## Finding the biaxial strain in the (0001) plane that gives SiGe5Sn3C9 (P31m) a chosen band gap

The question is which biaxial strain in the (0001) plane brings the band gap of SiGe5Sn3C9 (P31m) to 1.199 eV, within 0.020 eV. Calculations with LDA in CP2K answer it. The structures were relaxed beforehand with PBEsol. Runs are possible only at -2, -1, 0, +1 and +2 %.

At -1 %, the first result is 1.155 eV. That is too low. The direction is not yet clear, so a second run follows at 0 %. It gives 1.255 eV. The search finds no suitable setting. -1 % and 0 % are adjacent, and 1.199 eV lies between their results. Both miss the tolerance. The best of the two is -1 %, at 1.155 eV. A linear estimate places the target at about -0.6 %.